# Setting the transverse speed of sound of Ga6As5P (Cm) by adjusting the share of Ga replaced by In

The aim is to find the share of Ga replaced by In at which the transverse speed of sound of Ga6As5P (Cm) equals 2.191 km/s to within 0.030 km/s. I use SevenNet-0 calculations carried out with SevenNet. I could only run calculations at 16.7, 50, 83.3 and 100 %, so the answer is restricted to these settings.

My first run, at 83.3 %, gives 1.957 km/s. The value so far falls short of the target. To find the right direction, I make a second run at 16.7 % and find 2.261 km/s. The runs at 16.7 % and 83.3 % enclose the target. A run at 50 % in between yields 2.087 km/s. No setting met the target. The target of 2.191 km/s lies between the results for 16.7 % and 50 %, which are neighbouring settings, but neither result is within the tolerance. The closest is 16.7 %, with 2.261 km/s. A linear interpolation between the two suggests the target would be reached at about 30 %.